The target is a density of 5.46 g/cm³ for ZnTe (zinc blende), with a tolerance of 0.02 g/cm³. Runs with RPBE in Quantum ESPRESSO 7.5 are made at different values of the pressure until it is met. Runs can be carried out at 0, 1, 2 and 4 GPa, and at no other setting.

At 0 GPa, the first calculation gives 5.21 g/cm³. So far the value is too low. The relevant fact is that pressure raises the density. Accordingly, 2 GPa is tried next. Its result is 5.45 g/cm³. With this value the target is reached within the tolerance. The search is complete.